The aim was to find the strain along [100] under uniaxial stress for which the band gap of Ga2InAsP2 (Imm2) equals 0.679 eV within 0.005 eV. All runs used PBE+D3(BJ) in CP2K. These calculations were performed on structures relaxed earlier with PBEsol. Calculations are available only at the following settings: -2.4, -1.6, -0.8 and 0 %.

An initial calculation at 0 % yields 0.704 eV. The first run used the extreme setting and returned a value that was too high. This left settings on a single side of it, of which −0.8 % was tried next. The result was 0.676 eV. This agrees with the target of 0.679 eV within the tolerance, and the search ends after two runs. By interpolation, the setting that would give exactly 0.679 eV is estimated at about −0.714 %.